The question is at which share of Sn replaced by Ge the film height of Sn2Se3S (single layer) reaches 3.033 Å, within 0.010 Å. This is answered by calculations with PET-MAD-S 1.6 in UPET 0.3.1. The available settings are limited to 0, 25, 50, 75 and 100 %.

The initial run was done at 100 % and yields 3.005 Å.

A result that is too low at the edge of the range leaves only one direction open. Accordingly, 50 % was chosen next, giving 3.079 Å.

From a straight line through the two most recent results, the target should be met near 81 %. The run was made at 75 %, the nearest possible setting, giving 3.071 Å.

Neither 75 % nor 100 % gives a result within tolerance, although the target of 3.033 Å lies between them and no setting exists in between. The nearer of the two is 100 %, at 3.005 Å. Interpolating linearly, the target would be reached at about 89 %.